Which of 10 sheets that contain zirconium has an ionisation energy of 6.89 eV, within 0.03 eV? The ionisation energy is calculated with r2SCAN in VASP 6.6.1, one candidate at a time. All calculations start from structures that had been relaxed with PBE+D3(BJ). Earlier calculations give the band gap of each candidate:

```
candidate	form	band gap (eV)
ZrSnSe3S	single layer	1.1
ZrSnS4	4 layers	0.3
ZrP2H2O6	2 layers	4.9
ZrS2	single layer	1.4
ZrHf2S6	2 layers	1.4
ZrSe2	5 layers	0.5
Zr2Hf2Se3S5	2 layers	0.9
ZrNCl	2 layers	2.1
ZrTiN2Cl2	single layer	1.5
ZrHf2Se3S3	single layer	1.0
```

Guide for the search: in earlier results for sheets that contain zirconium, a larger band gap mostly came with a higher ionisation energy.

The first candidate is ZrHf2Se3S3, with an ionisation energy of 6.05 eV.

The result is too low. With a larger band gap of 2.1 eV, ZrNCl is next and gives 6.87 eV.

That meets the tolerance. The search ends here after two runs.